**Selecting a crystal by density from among crystals of space group Imm2 that contain selenium**

Target: a density of 5.4 g/cm³, within 0.1 g/cm³, among 12 crystals of space group Imm2 that contain selenium. Candidates are calculated sequentially with r2SCAN in VASP. The mean atomic mass of each candidate is already known and is listed below.

<table>
<tr><th>candidate</th><th>mean atomic mass (u)</th></tr>
<tr><td>In3BiTe4Se2</td><td>122.18</td></tr>
<tr><td>PtGe2Te2Se</td><td>112.42</td></tr>
<tr><td>Zn2PbTe2Se</td><td>112.02</td></tr>
<tr><td>Sn2SeS3</td><td>68.76</td></tr>
<tr><td>Cd3TeSeS</td><td>95.98</td></tr>
<tr><td>Zn3Se2S</td><td>64.36</td></tr>
<tr><td>Cd2PbTe2Se</td><td>127.70</td></tr>
<tr><td>Zn3SeS2</td><td>56.54</td></tr>
<tr><td>Sc2GeTe2Se2</td><td>82.24</td></tr>
<tr><td>Hg2PbTe2Se</td><td>157.09</td></tr>
<tr><td>Cd4HgTe3Se2</td><td>119.10</td></tr>
<tr><td>BaSrSn2Se6</td><td>93.62</td></tr>
</table>

Among crystals of space group Imm2 that contain selenium, a higher mean atomic mass has mostly gone with a higher density in earlier results. The search uses this to decide which candidate to try.

1. For the first candidate, Zn2PbTe2Se, the result is 5.8 g/cm³.
2. Too high. The next choice is Cd3TeSeS, whose mean atomic mass of 95.98 u is lower, and it yields 5.4 g/cm³.

The result for Cd3TeSeS, 5.4 g/cm³, lies close enough to 5.4 g/cm³, and the search ends after two runs.